The question is which of 11 crystals of three elements has an effective hole mass of 0.737 mₑ, within 0.050 mₑ. The effective hole mass is calculated with LDA in VASP 6.6.1, one candidate at a time.

The table below lists the band gap of every candidate, taken from earlier calculations.

| candidate | structure | band gap (eV) |
|---|---|---|
| HfPtSn | half-Heusler | 0.97 |
| YAlN2 | I4_1/amd | 1.00 |
| Mg2ZnO3 | P-3m1 | 3.34 |
| Si5SnC6 | C2 | 1.36 |
| LiAsSe2 | Cm | 0.33 |
| Ga5As4P | I-4 | 0.78 |
| LaScO3 | P-6m2 | 1.38 |
| GaIn2P3 | Cc | 0.93 |
| AlIn6P7 | I-4m2 | 0.86 |
| GeSnO3 | Amm2 | 1.44 |
| Li2SiO3 | Cmc2_1 | 5.38 |

Earlier results for crystals of three elements show that those with a larger band gap mostly have a larger effective hole mass. The choice of candidate follows this rule.

Starting with AlIn6P7, the result is 0.159 mₑ. This result is too low, so a crystal with a larger band gap is taken next: LaScO3, with a band gap of 1.38 eV. It gives 1.458 mₑ. A straight line through the two latest results suggests a band gap near 1.09 eV. The remaining crystal closest to it is YAlN2 (1.00 eV), with a result of 0.450 mₑ. The result is too low, which points to a larger band gap. The next candidate is therefore Si5SnC6, with a band gap of 1.36 eV, and it gives 0.536 mₑ. No untried candidate has a band gap between 1.36 eV and 1.38 eV, the interval indicated by the results and by the rule guiding the search. The search therefore stops, with the 0.536 mₑ of Si5SnC6 as the nearest result.